**Finding the pressure that gives TaNbO5 (I4mm) the wanted volume per atom**

We want the pressure at which TaNbO5 (I4mm) has a volume per atom of 17.8 Å³, within 0.1 Å³. The calculations for this are done with PET-OMAD-S in UPET 0.3.1. We can only run the calculations at the following settings: 0, 2, 4, 6 and 8 GPa. Values in between are not available.

The calculation at 0 GPa comes first and gives 18.8 Å³. The value so far is too high. Since pressure lowers the volume per atom, the next run uses 2 GPa, and it gives 18.6 Å³. With a straight line through the two latest results, we expect the target near 10.0 GPa. The nearest setting we have is 8 GPa, and there we get 17.8 Å³. This result is within the tolerance, and we are done after three runs.